Which of 13 films with (100) faces has an ionisation energy of 4.915 eV, within 0.100 eV? The ionisation energy is calculated with PBEsol in VASP, one candidate at a time. Table of mean nearest-neighbour distances for the candidates, taken from earlier calculations:

```
candidate         crystal structure    film  mean nearest-neighbour distance (Å)
Pb5Se3S2(100)                I4/mmm   4.3 Å                                 2.77
Cd3TeSeS(100)                  Imm2   8.7 Å                                 2.57
SiGeO4(100)                    Cmmm  12.1 Å                                 1.77
GaIn2Sb3(100)                 I-4m2   4.5 Å                                 2.71
Zn4CdSe5(100)                 I-4m2   8.1 Å                                 2.42
Al2Ga3As2P3(100)               Imm2   7.8 Å                                 2.36
CdSeO4(100)                  Pmn2_1   9.9 Å                                 1.76
Bi2O3(100)                   P2_1/c  10.8 Å                                 2.17
AlInAg2Se4(100)                 I-4  15.0 Å                                 2.45
NbAlO4(100)                    C2/m   5.8 Å                                 1.84
Zn5TeSeS3(100)                 Imm2   3.9 Å                                 2.30
Al2InSb3(100)                 I-4m2   4.4 Å                                 2.66
Mg5ZnO6(100)                   C2/m  12.7 Å                                 2.10
```

Earlier results for films with (100) faces show that those with a larger mean nearest-neighbour distance mostly have a lower ionisation energy. Used this to choose the next candidate.

The first crystal calculated is Al2Ga3As2P3(100), giving 5.306 eV.

That is above the target. Moved to a larger mean nearest-neighbour distance with AlInAg2Se4(100), at 2.45 Å. Result: 5.767 eV.

The result for AlInAg2Se4(100) runs counter to the rule and away from the target, which shows the mean nearest-neighbour distance is not all that matters. The search goes on. Result above target. Next candidate GaIn2Sb3(100), whose mean nearest-neighbour distance of 2.71 Å is larger. It gives 4.770 eV.

From a linear estimate the target should lie at a mean nearest-neighbour distance of about 2.67 Å. The nearest candidate still untried is Al2InSb3(100), at 2.66 Å, which gives 4.984 eV.

This crystal meets the target of 4.915 eV. Search ended after four runs.